Selecting a crystal with a target elastic constant C12 from crystals that contain yttrium

To identify a crystal with an elastic constant C12 of 130 GPa (tolerance 4 GPa) among 11 crystals that contain yttrium, MACE-MPA-0 calculations were run in MACE 0.3.16 for one candidate at a time. Previously calculated values of the formation energy for the candidates are summarised below.

| candidate | formation energy (eV/atom) |
|---|---|
| Lu3YZr4Hf8 (P-6m2) | 0.0641 |
| LaYH2O2 (P4/nmm) | −2.3557 |
| YSc5N6 (P-3m1) | −1.8946 |
| YZr2Hf (P3m1) | 0.0646 |
| YAl2BiO6 (P-3m1) | −2.7426 |
| LaYAl2O6 (P4/mmm) | −3.3968 |
| YSc2AlN4 (P4/mmm) | −1.5455 |
| YSc2Al2Sb5 (R3m) | −0.4955 |
| Cs2YAuI6 (P4/mmm) | −1.3069 |
| Y2AgO4 (I4/mmm) | −2.5887 |
| LiYHf2O6 (P4/mmm) | −3.2618 |

The choice was guided by earlier results for crystals that contain yttrium, in which a higher formation energy mostly went with a lower elastic constant C12. The search began with LiYHf2O6, which gave 70 GPa. The result was too low, so a crystal with a lower formation energy was chosen next: LaYAl2O6, with a formation energy of −3.3968 eV/atom. It gave 127 GPa. This crystal met the requirement, and the search ended after two runs.